# Screening crystals that contain sulfur by band gap

Calculations with PBE0@PBE in GPAW are used, one candidate at a time, to find which of 11 crystals that contain sulfur reaches a band gap of 1.56 eV, allowing 0.05 eV. All structures were first relaxed with PBE+D3(BJ), and the properties were then calculated on those geometries. For each candidate, the table gives the mean atomic mass, which is known in advance.

\begin{tabular}{lrr}
\hline
candidate & structure & mean atomic mass (u) \\
\hline
Sb8Se3S9 & Pm & 75.0 \\
Sb2S2IBr & Pmn2\_1 & 85.7 \\
SbAs7S12 & Pm & 51.5 \\
Hf4Se7S & Cm & 108.2 \\
Sb4Te4SeS & Cm & 110.8 \\
W2SeS3 & Pm & 90.5 \\
Al2GaIn3Se3S3 & Cm & 66.8 \\
Bi4Se3S3 & C2/m & 116.9 \\
W4Se7S & P3m1 & 110.0 \\
Mo4Se5S3 & P3m1 & 72.9 \\
Sb4Se3SI4 & Pm & 105.3 \\
\hline
\end{tabular}

Earlier results for crystals that contain sulfur point to a tendency for the band gap to be smaller when the mean atomic mass is higher, and the search makes use of this.

Starting with SbAs7S12, the calculation gives 2.17 eV.

That is too high, so a crystal with a higher mean atomic mass is chosen next: Mo4Se5S3, whose mean atomic mass is 72.9 u. It gives 1.57 eV.

This meets the target of 1.56 eV within the tolerance, so this crystal is the match, after two runs.